### Finding a match in bulk modulus among crystals of space group P3m1 that contain phosphorus

The goal is to find, among 12 crystals of space group P3m1 that contain phosphorus, a crystal whose bulk modulus is 83.6 GPa to within 6.0 GPa. The bulk modulus was computed with PET-OMat-S in UPET 0.3.1, candidate by candidate.

The table below lists the formation energy of each candidate, as known from earlier calculations.

| candidate | formation energy (eV/atom) |
|---|---|
| GaAlP2 | −0.5197 |
| Al4In2As3P3 | −0.4022 |
| Ga5BP6 | −0.2885 |
| Al3Ga3Sb5P | −0.1534 |
| B4PN3 | −0.6501 |
| VMoP2 | −0.7354 |
| GaTlAsP | −0.0268 |
| MgCd2AsP | −0.2029 |
| GaBPN | −0.4238 |
| Al2InP3 | −0.4711 |
| Ta2ReMoP4 | −0.6622 |
| Al3Sb2P | −0.2345 |

Earlier results for crystals of space group P3m1 that contain phosphorus show that a higher formation energy mostly goes with a lower bulk modulus, so that's a useful guide for picking the next candidate.

The first candidate is Al3Sb2P, and its bulk modulus comes out at 55.7 GPa. Too low means going to a lower formation energy. For Ga5BP6 (formation energy −0.2885 eV/atom) the result is 83.1 GPa. This crystal fits 83.6 GPa, which means the search is over after two runs.